My aim is a crystal among 10 crystals that contain lead with a band gap of 0.7 eV, give or take 0.1 eV. I run HSE06@PBE calculations in GPAW 26.7.0 for one candidate after another. All structures were relaxed beforehand with r2SCAN+rVV10, and I kept them fixed for the calculations reported here.

The following table lists the known mean atomic mass for each candidate.

```
candidate  structure  mean atomic mass (u)
PbPTe3           R-3                 124.2
Pb3TeO6         Cmcm                  84.5
PbSe       rock salt                 143.1
CdPbO2          P4mm                  87.9
MgPbSe2           Cm                  97.4
ZnPbSe2           Cm                 107.6
CdPbTe2           Cm                 143.7
PbO           P4/nmm                 111.6
PbS        rock salt                 119.6
Pb2OF2          C2/m                  93.7
```

For crystals that contain lead, the band gap is mostly smaller where the mean atomic mass is higher, according to earlier results. This guided my choice.

Starting with Pb3TeO6, I get 2.2 eV for the band gap. The value is above the target. I therefore chose PbS, with its higher mean atomic mass of 119.6 u, and got 0.8 eV. With this result, I have found the crystal I was looking for, after two runs.